### Dependence of the Fermi velocity of Sn (I4_1/amd) on pressure

The question addressed here is at which pressure the Fermi velocity of Sn (I4_1/amd) reaches 14.048 ×10⁵ m/s, within 0.050 ×10⁵ m/s. It is answered by r2SCAN calculations in the unnamed plane-wave code. Within the present scheme, calculations are possible exclusively at 0, 2, 4, 6 and 8 GPa.

A first calculation at 0 GPa gives 13.272 ×10⁵ m/s. The search began at an extreme of the available settings. The value obtained there was too low, which leaves only settings on one side. Of these, 2 GPa is taken next and gives 13.578 ×10⁵ m/s.

From a linear estimate based on the last two runs, the target lies at about 5.1 GPa. The next run is therefore made at 6 GPa, the nearest available setting, and gives 14.034 ×10⁵ m/s. This value meets the target of 14.048 ×10⁵ m/s within the tolerance, and no further run is needed.